### Data for crystals that contain molybdenum: locating a given minimum direct gap

A minimum direct gap of 3.0 eV, to within 0.1 eV, is sought among 13 crystals that contain molybdenum. Each candidate in turn is calculated with LDA in GPAW. The structures used had previously been relaxed with r2SCAN+D3(BJ).

Known values of mean atomic mass for the candidates are as follows.

\begin{tabular}{lrr}
\hline
candidate & structure & mean atomic mass (u) \\
\hline
MoSeS & P6\_3mc & 69 \\
WMoSe4 & Pmma & 99 \\
WMoSe2S2 & Cm & 84 \\
MoTeSe & P6\_3mc & 101 \\
MoSeS & P3m1 & 69 \\
W2MoS6 & Cm & 73 \\
CdMoTeO6 & P-42\_1m & 48 \\
WMoS4 & P-6m2 & 68 \\
MoS2 & R3m & 53 \\
WMoSe4 & Cm & 99 \\
MoSeS & P-3m1 & 69 \\
W2Mo2Te5S3 & Pm & 108 \\
WMoTeS3 & Pm & 84 \\
\hline
\end{tabular}

Among crystals that contain molybdenum, a higher mean atomic mass has mostly gone with a smaller minimum direct gap in earlier results, and the choice of candidates is guided by this.

The search starts with WMoS4, which gives 1.5 eV. The value is too low. A crystal with a lower mean atomic mass is taken next, CdMoTeO6 (48 u), and gives 3.0 eV. This is the crystal sought, as its value is close enough to 3.0 eV.